The aim is to find, among 14 crystals that contain oxygen, a crystal with a minimum direct gap of 1.5 eV within 0.2 eV. Candidates are calculated one after another with PBEsol+D3(BJ) in SIESTA 5.4.2. The mean nearest-neighbour distance of each candidate is known from earlier calculations and is listed below.

| candidate | mean nearest-neighbour distance (Å) |
|---|---|
| ZnSiO3 (R-3) | 1.82 |
| GeO2 (rutile) | 1.90 |
| CdSnO3 (R32) | 2.12 |
| Ag4SO (P-43m) | 2.07 |
| KClO3 (P2_1/m) | 1.77 |
| SiO2 (I-4m2) | 1.63 |
| ZnSnO3 (R-3) | 2.03 |
| Si2N2O (Cmc2_1) | 1.68 |
| Ca2MgO3 (P-3m1) | 2.26 |
| SnSiO4 (Cmmm) | 1.84 |
| ZnGeO3 (R-3) | 1.91 |
| Li2O (antifluorite) | 1.97 |
| Al2O3 (C2/m) | 1.79 |
| LuGaO3 (P6_3/mmc) | 1.98 |

Among crystals that contain oxygen, a larger mean nearest-neighbour distance mostly goes with a smaller minimum direct gap, according to earlier results. The search uses this to choose the next candidate.

The search begins with KClO3. Its minimum direct gap is 5.0 eV.

Since the value is too high, we turn to Ag4SO, with a larger mean nearest-neighbour distance of 2.07 Å. The result is 0.9 eV.

A linear estimate from the last two results places the target near a mean nearest-neighbour distance of 2.03 Å. The closest remaining candidate is ZnSnO3 (2.03 Å), which yields 1.4 eV.

This crystal is the one that was looked for, and the search ends here.